Which share of P replaced by Se gives GaIn3P4 (Amm2) a lattice parameter b of 8.31 Å, within 0.01 Å? Each run is a PBE calculation in SIESTA. Calculations can be done at 0, 6.25, 12.5 and 25 % only.

Run 1 at 6.25 % yields 8.36 Å.

The value is above the target, and the direction is not yet known. Second run at 25 % gives 8.41 Å.

Wrong direction. Next run on the other side, at 0 %: 8.32 Å.

That lies close enough to the target of 8.31 Å, and the search stops here after three runs.